This section determines the biaxial strain in the (001) plane that brings the volume per atom of LaYAl2O6 (I-42m) to 9.957 Å³ within 0.020 Å³. The calculations use PBEsol in VASP 6.6.1. Our calculations admit no settings other than -3.6, -2.4, -1.2 and 0 %.

We start the search at 0 %, which gives 10.418 Å³. So far the value is too high. Given that stretching a crystal usually gives it more volume, the search turns to -1.2 %, where the calculation yields 10.261 Å³. A straight line through the two latest runs meets the target near -3.5 %. The closest setting on offer is -3.6 %. It returns 9.962 Å³. Here the result reaches the target of 9.957 Å³ within the tolerance, and the search ends.